We vary the biaxial strain in the (001) plane for Sb4Te3Se3 (C2/m). The goal is a density of 6.329 g/cm³, within 0.010 g/cm³. The calculations use PET-OMAD-S in UPET. The runs are limited to -2, -1, 0, +1 and +2 %.

The first run is at 0 %. It gives 6.281 g/cm³. Our value is too low. It is known that stretching a crystal usually lowers its density. This points to -2 % as the next setting. With -2 %, the value is 6.392 g/cm³. By a straight line through the last two points, the target lies at about -0.9 %. We run at -1 %, the nearest setting. This gives 6.329 g/cm³. This result matches 6.329 g/cm³ within the tolerance. So the search is complete.